### Choosing among crystals that contain phosphorus by Debye temperature

Exercise: which of 10 crystals that contain phosphorus has a Debye temperature of 442 K, within 7 K? The Debye temperature is calculated with SevenNet-0+D3(BJ) in SevenNet, one candidate at a time.

From earlier calculations, each candidate has a known mean nearest-neighbour distance. The table gives them.

| candidate | structure | mean nearest-neighbour distance (Å) |
|---|---|---|
| Na2AsPH8O10 | Pm | 1.29 |
| AlIn2PN2 | Cm | 2.08 |
| NaPH4O5 | P2_1/m | 1.27 |
| Rb2BaMgP2O8 | P-3m1 | 1.86 |
| GaBP2O8 | P-4 | 1.54 |
| K2BaMgP2O8 | P-3m1 | 1.84 |
| Al5As4P | R3m | 2.42 |
| Al2AsP | R3m | 2.38 |
| Ga5As4P | R3m | 2.42 |
| AlGa4As4P | R3m | 2.42 |

To choose, we look at earlier results for crystals that contain phosphorus. There, a lower Debye temperature mostly goes with a larger mean nearest-neighbour distance. First we calculate AlIn2PN2. This gives 305 K. Too low. We move to a smaller mean nearest-neighbour distance and choose NaPH4O5 (1.27 Å). This gives 441 K. This is the crystal sought. We found it after two runs.